Candidate by candidate, MACE-MPA-0 calculations in MACE test 12 crystals that contain tantalum for a formation energy within 0.10 eV/atom of −2.43 eV/atom. The table below shows the mean nearest-neighbour distance of every candidate, taken from earlier calculations.

| candidate | structure | mean nearest-neighbour distance (Å) |
|---|---|---|
| TaMo | CsCl type | 2.799 |
| TiTaNbNi9 | P4mm | 2.571 |
| Ta4AsBr | P4mm | 2.807 |
| BaSrTa2N2O4 | I-42m | 2.211 |
| Ta3NbRu4 | Pmmm | 2.732 |
| TaBiO4 | C2/c | 2.003 |
| Ta2NbW3 | Cmm2 | 2.771 |
| Ta2Al3 | I4/mmm | 2.818 |
| Ta2CoRu | P4/mmm | 2.681 |
| TaNb4N5 | P-6m2 | 2.226 |
| KNaTaNbO6 | Pmm2 | 2.094 |
| KLa2TaO6 | P4mm | 2.204 |

The search draws on a trend in earlier results for crystals that contain tantalum. Those with a larger mean nearest-neighbour distance mostly show a higher formation energy.

The first candidate is Ta2NbW3, and its formation energy comes out at −0.02 eV/atom. Since the value lies above the target, we choose KNaTaNbO6 for its smaller mean nearest-neighbour distance, 2.094 Å. Its result is −2.69 eV/atom. Drawing a straight line through the latest two points, we expect the target at a mean nearest-neighbour distance of about 2.160 Å. KLa2TaO6, with 2.204 Å, is the nearest choice and returns −3.11 eV/atom. The result for KLa2TaO6 moves away from the target, against the rule of thumb, so the mean nearest-neighbour distance is not all that counts. The search continues. To raise the value, we try TaNb4N5, with a mean nearest-neighbour distance of 2.226 Å, which is larger. It returns −1.09 eV/atom. Too high. We turn to BaSrTa2N2O4, whose mean nearest-neighbour distance is smaller at 2.211 Å, and obtain −2.44 eV/atom. This crystal fits the target, and the search finishes after five runs.